# The maximum gap near the Fermi level of gallium-doped crystals: a screening for a specified value

Calculations with r2SCAN in VASP are used to find which of 10 gallium-doped crystals has a maximum gap near the Fermi level of 8.179 eV to within 0.080 eV, treating one candidate at a time. The following table gives, for each candidate, the distance to the site's neighbours taken from earlier calculations.

| candidate | crystal structure | defect | mean distance to neighbours (Å) |
|---|---|---|---|
| Sr2MnO4 | I4/mmm | Ga-doped, cell of 28 atoms | 1.9698 |
| ZnSnO3 | R3c | Ga-doped, cell of 40 atoms | 2.0239 |
| SiGe5N8 | Pm | Ga-doped, cell of 28 atoms | 1.8813 |
| ZnTe | zinc blende | Ga-doped, cell of 32 atoms | 2.7753 |
| Ge2SiN4 | I-42d | Ga-doped, cell of 28 atoms | 1.9135 |
| Sc2AlN3 | Cmcm | Ga-doped, cell of 24 atoms | 2.2116 |
| Cd3HgS4 | P-43m | Ga-doped, cell of 32 atoms | 2.3240 |
| AlF3 | R-3c | Ga-doped, cell of 32 atoms | 1.8792 |
| Al3BAs4 | R3m | Ga-doped, cell of 32 atoms | 2.4207 |
| ZnIn4CdO8 | F-43m | Ga-doped, cell of 28 atoms | 2.0406 |

Earlier results for gallium-doped crystals show that those with a larger distance to the site's neighbours mostly have a smaller maximum gap near the Fermi level. This guides the choice of candidates.

For Ga-doped Cd3HgS4, the first candidate, the result is 1.075 eV. Because the result lies below the target, the choice falls on a crystal with a smaller distance to the site's neighbours, namely Ga-doped AlF3 (1.8792 Å). The calculated value is 8.232 eV. This satisfies the tolerance, so the crystal is the one sought. The search required two runs in total.